Which of 12 crystals of space group I4/mmm has a formation energy of -2.20 eV/atom, within 0.09 eV/atom? The formation energy is calculated with SevenNet-l3i5 in SevenNet 0.13.0, one candidate at a time.

From earlier calculations, the candidates have the following mean nearest-neighbour distances:

```
candidate    mean nearest-neighbour distance (Å)
Ba2SiO4                                   2.0809
Na4MgTe2Cl2                               2.7938
Zn2CuO3                                   2.1438
Cd2SiO4                                   1.9429
BaNi2As2                                  2.5833
SiGe2SnPb8                                3.0836
KFe2As2                                   2.5622
Co2Cu                                     2.4512
YMg2PO2                                   2.2269
Ti2Co                                     2.5953
Nb2S5                                     2.3427
Hf3C2N                                    2.2936
```

Earlier results for crystals of space group I4/mmm show that a larger mean nearest-neighbour distance mostly goes with a higher formation energy. This guides the choice.

First calculated is Ba2SiO4: -2.62 eV/atom.

Since the result lies below the target, YMg2PO2 comes next, with a larger mean nearest-neighbour distance of 2.2269 Å. Its value is -2.15 eV/atom.

The search ends here. This crystal meets the target of -2.20 eV/atom.